Finding the biaxial strain in the (0001) plane that gives LaLuY2O6 (P3m1) its target mean nearest-neighbour distance

The question for LaLuY2O6 (P3m1) is at which biaxial strain in the (0001) plane its mean nearest-neighbour distance reaches 2.284 Å, within 0.002 Å. We answer it with PBE calculations in VASP 6.6.1. The choice is restricted to the settings we can actually run, which are -2.25, -1.5, -0.75 and 0 %.

Our first run is at 0 %. It comes out at 2.305 Å.

So far the result is too high. We know that stretching a crystal usually moves its atoms apart, so that points to −0.75 % as the next setting. It gives 2.294 Å.

From the last two runs, a linear estimate lands at about −1.43 %. The closest setting we can use is −1.5 %. Result: 2.283 Å.

Close enough to the target of 2.284 Å, so we are done after three runs.